Using SevenNet and SevenNet-0, we sought the share of Al replaced by Ga at which the lattice parameter a of ScAl2InO6 (R3) comes to 5.153 Å, with a tolerance of 0.006 Å. We can run at 0, 25, 50, 75 and 100 % and at no other setting.

Starting at 75 %, we obtain 5.247 Å. This exceeds the target, but a single run cannot show the direction. At 25 %, the second run yields 5.185 Å. The step helped but fell short. A run further on, at 0 %, gives 5.154 Å. The target, 5.153 Å, is met within tolerance, and the search ends.